Finding the biaxial strain in the (0001) plane that gives Sc2GaInSe6 (R3) a chosen mean nearest-neighbour distance

The question is what biaxial strain in the (0001) plane brings the mean nearest-neighbour distance of Sc2GaInSe6 (R3) to 2.5993 Å, give or take 0.0020 Å. It is settled by PBEsol calculations in VASP. Runs are possible only at -2, -1, 0, +1 and +2 %.

At +1 %, the first calculation gives 2.6286 Å. So far the result is too high. It is known that stretching a crystal usually moves its atoms apart. The search therefore moves to -1 %, which gives 2.6078 Å. On a linear estimate the target lies at about -1.8 %. The nearest setting that can be used is -2 %. It gives 2.5990 Å. This is close enough, and the search ends.